The question here is at which strain along [100] under uniaxial stress the minimum direct gap of WMo3O12 (Pm) comes within 0.050 eV of 2.276 eV. I answered it with rev-vdW-DF2 calculations in Quantum ESPRESSO. My runs can be set up at -2.4, -1.2, 0, +1.2 and +2.4 % and nowhere else.

At -1.2 %, the first run gives 1.986 eV.
This is below the target. To learn which way to go, I made a second run at 0 % and obtained 2.256 eV.
The result meets the target of 2.276 eV within the tolerance, so the search ends after two runs.